The task is to determine the strain along [001] under uniaxial stress at which the minimum direct gap of InBN2 (P-4m2) reaches 0.585 eV, within 0.020 eV. This is addressed by calculations with LDA+SOC in GPAW. All crystal structures had been relaxed with r2SCAN before the present calculations were made. Only the following settings can be evaluated: -1.5, 0, +1.5 and +3 %.

The starting point is +1.5 %. The result there is 0.705 eV. The result lies above the target. To establish the direction, a second run is carried out at −1.5 %, which yields 0.914 eV. Drawing a straight line through the two most recent results gives an estimate of about +3.2 %. At +3 %, the nearest setting available, the value is 0.583 eV. The result is close enough to the target, and the search stops after three runs.